I searched 14 crystals of two elements for a maximum zone-centre phonon frequency without LO shift of 87 cm⁻¹, allowing 10 cm⁻¹. The calculations were made with PET-MAD-S 1.6 in UPET 0.3.1, one candidate after another.

For each candidate, the volume per atom has been calculated previously and is given in the following table.

\begin{tabular}{lrr}
\hline
candidate & structure & volume per atom (Å³) \\
\hline
Ir2N & P6\_3/mmc & 11.74 \\
TaSi2 & Fddd & 14.30 \\
NaCl & rock salt & 21.98 \\
AlIr & CsCl type & 13.47 \\
ReW3 & P2/m & 15.61 \\
HfIr3 & Cu3Au type & 15.35 \\
V5Si & Cmmm & 13.16 \\
LiCl & rock salt & 16.78 \\
YAl2 & cubic Laves & 20.28 \\
NiSi & P2\_13 & 11.17 \\
MgZn & WC type & 18.00 \\
In2Pb & antifluorite & 33.03 \\
RuTe2 & Pnnm & 23.08 \\
ReO3 & ReO3 type & 13.14 \\
\hline
\end{tabular}

In earlier results for crystals of two elements, the volumes per atom and maximum zone-centre phonon frequencies without LO shift mostly move in opposite directions, a larger volume per atom going with a lower maximum zone-centre phonon frequency without LO shift. I used this when choosing among the candidates. For Ir2N, the first candidate, the result was 239 cm⁻¹. Since this exceeds the target, I turned to a crystal with a larger volume per atom, namely MgZn (18.00 Å³), and obtained 259 cm⁻¹. Against the rule of thumb, MgZn took the value away from the target, which shows that the volume per atom is not all that counts. The search continued from there. To bring the value down, the next crystal needed a larger volume per atom. I took RuTe2, with 23.08 Å³, and the result was 223 cm⁻¹. As the value was too high, I moved to In2Pb, whose volume per atom of 33.03 Å³ is larger. It gave 90 cm⁻¹. This is the crystal I was looking for, so the search ends here.